The question is which of 10 crystals that contain nickel has a Young's modulus of 184 GPa, within 5 GPa. The Young's modulus is calculated with MACE-MPA-0 in MACE, one candidate at a time. Earlier calculations give the volume per atom of every candidate, listed below.

| candidate | volume per atom (Å³) |
|---|---|
| MnCoNi2B2 (Fmm2) | 8.831 |
| Mg4CoNi (C222) | 17.305 |
| Co2NiIrGe4 (Pm) | 14.098 |
| GdY3Ni4Sb4 (P-43m) | 21.712 |
| Ni2Cu3AgSn2 (Amm2) | 14.730 |
| Ti3Ni5 (Amm2) | 12.616 |
| Al3CoNiCu (Pm) | 12.175 |
| FeNi8Pt7 (Fmmm) | 13.215 |
| InCoNi2Sb (P3m1) | 15.725 |
| Ti3CdNi3Si2 (Amm2) | 14.066 |

For crystals that contain nickel, earlier results suggest that a larger volume per atom usually comes with a lower Young's modulus, so the choice follows that trend. Starting with GdY3Ni4Sb4, the result is 139 GPa. With the last result too low, Mg4CoNi follows (volume per atom 17.305 Å³, which is smaller), and it gives 63 GPa. Against expectation, Mg4CoNi lands further from the target, which shows that volume per atom isn't the only factor. Since the result is below the target, I picked Al3CoNiCu, with a smaller volume per atom of 12.175 Å³, and got 183 GPa. With that, the search is over, since this crystal meets the target within tolerance.